Identifying a crystal with the required entropy at 298 K from among crystals of three elements

Which of 15 crystals of three elements has an entropy at 298 K of 11.57 J/(K·mol of atoms), within 1.00 J/(K·mol of atoms)? Candidates are calculated one by one, using PBEsol in VASP.

For each candidate, the volume per atom from previous calculations is tabulated below.

| candidate | structure | volume per atom (Å³) |
|---|---|---|
| KYS2 | R-3m | 25.05 |
| Sc2NiPd | Heusler | 16.43 |
| AlPt5P | P4/mmm | 14.77 |
| GeSiC2 | P-4m2 | 11.09 |
| KLaTe2 | R-3m | 37.68 |
| In3P2N | P3m1 | 21.90 |
| Sc3PbC | Pm-3m | 18.34 |
| Rb3VO8 | I-42m | 15.72 |
| Al3InP4 | P-43m | 21.57 |
| Lu3TlC | Pm-3m | 21.00 |
| TaNbNi2 | P4/mmm | 13.81 |
| YScSb2 | P4/mmm | 26.71 |
| Zr2NbB6 | R-3m | 9.73 |
| ScAl2N3 | I-4m2 | 11.67 |
| Al4P3N | P-43m | 17.37 |

The selection draws on earlier results for crystals of three elements, in which a larger volume per atom has mostly been accompanied by a higher entropy at 298 K. First candidate: ScAl2N3, giving an entropy at 298 K of 12.66 J/(K·mol of atoms). Since the value is too high, the search moves to a smaller volume per atom and takes GeSiC2 (11.09 Å³), which yields 11.50 J/(K·mol of atoms). That identifies the crystal sought. The search is complete after two runs.